## Tuning the c-axis Drude plasma energy of LaCu2 (P6/mmm) by adjusting the strain along [0001] under uniaxial stress

For LaCu2 (P6/mmm), the aim is a c-axis Drude plasma energy of 4.370 eV within 0.007 eV. The strain along [0001] under uniaxial stress is varied, and each setting is calculated with PBEsol in VASP. We were able to run the calculations at 0, +0.8, +1.6 and +2.4 %, and at no other settings.

The first run, at +1.6 %, gives 4.326 eV. That result is too low. To see which direction raises it, a second run is made at +2.4 %, giving 4.229 eV. Since the step increased the distance to the target, the next setting is +0.8 %, on the other side. It gives 4.345 eV. Since the result is closer but still short of the target, we continue to 0 %, which yields 4.371 eV. The search is therefore complete after four runs. An interpolation between the calculated points places the exact value of 4.370 eV near +0.031 %.